# Identifying a crystal among crystals that contain tin with a required effective hole mass

The aim is to find, among 12 crystals that contain tin, a crystal whose effective hole mass is 1.2 mₑ to within 0.1 mₑ. Candidates are calculated one after another using WC in GPAW 26.7.0. The structures used here are those obtained from an earlier relaxation with PBEsol. Previous calculations give the following band gaps for the candidates.

| candidate | structure | band gap (eV) |
|---|---|---|
| HfTiSn2O8 | C2/m | 2.0 |
| Hf3SnSe8 | P-4 | 1.2 |
| ZrGe2SnO8 | C222 | 2.1 |
| Ti3SnSe8 | P-4 | 0.9 |
| ZrGeSn2O8 | Pm | 1.4 |
| Si2SnPbO8 | Imm2 | 1.0 |
| ScZnAlSnN4 | Pm | 0.8 |
| GeSnO4 | P6_3 | 2.5 |
| Si9Ge2Sn | Cm | 0.3 |
| SiSnS3 | R3c | 0.8 |
| SiGeSn2O6 | R3 | 2.0 |
| MgCd3Sn4O8 | P3m1 | 0.4 |

The selection is guided by a trend seen in earlier results for crystals that contain tin: those with a larger band gap tend to have a larger effective hole mass.

The search starts with Si2SnPbO8, and the result is 1.5 mₑ. The result is too high, so a crystal with a smaller band gap is taken next: ScZnAlSnN4, with a band gap of 0.8 eV. It gives 0.4 mₑ. The straight line through the two most recent results reaches the target near a band gap of 0.9 eV. Ti3SnSe8, with 0.9 eV, is the closest candidate left. Its result is 1.2 mₑ. This is the crystal that was sought, and the search ends here.